## Finding the share of Al replaced by In at which Al3GaO6 (R3) reaches a target lattice parameter a

At what share of Al replaced by In does Al3GaO6 (R3) reach a lattice parameter a of 5.285 Å, within 0.040 Å? Calculations with PBEsol in ABINIT can answer that, as follows. Only the following settings can be run: 0, 33.3, 66.7 and 100 %.

I started at 33.3 %, which gives 5.030 Å. The value is below the target. With only one point the direction is unknown, so I tried 66.7 % next, which gives 5.206 Å.

The result moved toward the target but did not reach it. A run further along, at 100 %, gives 5.391 Å. The neighbouring settings 66.7 % and 100 % give results on either side of 5.285 Å, but both miss the tolerance, and there is nothing in between to try. The better of the two is 66.7 %, with 5.206 Å. Linear interpolation between them suggests the target would be reached at about 81 %.

To keep track, this table collects each run mentioned above in chronological order.

| share replaced (%) | a (Å) |
|---|---|
| 33.3 | 5.030 |
| 66.7 | 5.206 |
| 100 | 5.391 |